Calculations with PBEsol, performed in GPAW, are used to locate the pressure at which GeO2 (P3_221) has a minimum optical phonon frequency of 127.0 cm⁻¹, within 0.9 cm⁻¹. Calculations are available only at the following settings: 0, 1.5, 3 and 4.5 GPa.

A first calculation at 0 GPa yields 114.7 cm⁻¹.

Since the first run already used an extreme setting and its result came out too low, there was no choice about the direction of the next step. That step was 3 GPa, with a result of 126.4 cm⁻¹. The result falls within the tolerance, which concludes the search.